Which of 12 crystals that contain lanthanum has a longitudinal speed of sound of 5.6 km/s, within 0.1 km/s? We calculate the longitudinal speed of sound one candidate at a time with PBEsol in Quantum ESPRESSO. From earlier calculations, the candidates have the following values of mean nearest-neighbour distance.

```
candidate   structure  mean nearest-neighbour distance (Å)
RbLaSe2          R-3m                                 3.11
LaCu5          P6/mmm                                 2.57
RbLaO2           R-3m                                 2.58
La4As3P         Pm-3m                                 3.04
RbLaS2           R-3m                                 3.00
CsLaS2           R-3m                                 3.04
LaPd3      Cu3Au type                                 2.94
La2PSe         P4/mmm                                 2.99
La2TeS         P4/mmm                                 3.07
La2PS          P4/mmm                                 2.94
LaOF             R-3m                                 2.44
La2SbP         P4/mmm                                 3.11
```

Among crystals that contain lanthanum, a larger mean nearest-neighbour distance has mostly gone with a lower longitudinal speed of sound in earlier results. We use this to pick candidates. We start with RbLaO2, which gives 4.7 km/s. Since the value falls short, we try LaOF, whose mean nearest-neighbour distance is smaller at 2.44 Å. It gives 5.6 km/s. This crystal is the one we were looking for, and the search ends here after two runs.